Looking through crystals that contain antimony for a target Debye temperature

I looked for a crystal with a Debye temperature of 374 K, within 8 K, among 16 crystals that contain antimony, working through them one at a time with MACE-MPA-0 in MACE. Earlier calculations give the mean nearest-neighbour distance for every candidate, and I have collected these in the following table.

```
candidate           mean nearest-neighbour distance (Å)
CdSnSb2 (I-42d)                                  2.8566
BiSbTe2S (Cm)                                    2.9358
Sc2PdPtSb2 (P-4m2)                               2.7466
GaInSbAs (Pmm2)                                  2.6219
Al2In4Sb3P3 (P3m1)                               2.5934
TaSbO4 (Cmmm)                                    2.0533
AlGa5SbAs5 (P3m1)                                2.4976
Ba2Ca2BiSbS (I4mm)                               3.0402
La4BiSbO4 (P4/nmm)                               2.6259
AlGa2In2Sb5 (Cm)                                 2.7152
Ga2In2Sb3As (Pm)                                 2.6748
Al12BiSb4AsP6 (Cm)                               2.4465
Al4SbAs2P (R3m)                                  2.4582
Ga2InSbAs2 (P3m1)                                2.5735
AlGaIn4Sb6 (Pm)                                  2.7594
ZnCdSn2Sb4 (Ama2)                                2.7193
```

The choice was guided by earlier results for crystals that contain antimony, where those with a larger mean nearest-neighbour distance mostly have a lower Debye temperature.

The first candidate was AlGa2In2Sb5, with a Debye temperature of 215 K. Since the result was below the target, I moved to TaSbO4, with a smaller mean nearest-neighbour distance of 2.0533 Å, and got 373 K. This is therefore the crystal the search was meant to find, reached after two runs.